I looked for the thickness of a film with (0001) faces at which MgSiO3 (R-3) has a minimum direct gap of 3.503 eV, allowing 0.040 eV either way, using PBEsol in GPAW. All structures had first been relaxed with PBE, and the calculations were made on those. The calculations can only be carried out at 4.6, 9.1, 13.7 and 18.3 Å, so the answer is limited to these settings.

A first run at 13.7 Å gave a value of 4.321 eV.

Since the value was too high and the direction was not yet known, I made a second run at 9.1 Å, obtaining 4.296 eV.

This was a step in the right direction but not a sufficient one, so I went on to 4.6 Å. It gave 3.524 eV.

As this is within the tolerance, no further runs were needed. The search took three runs in total.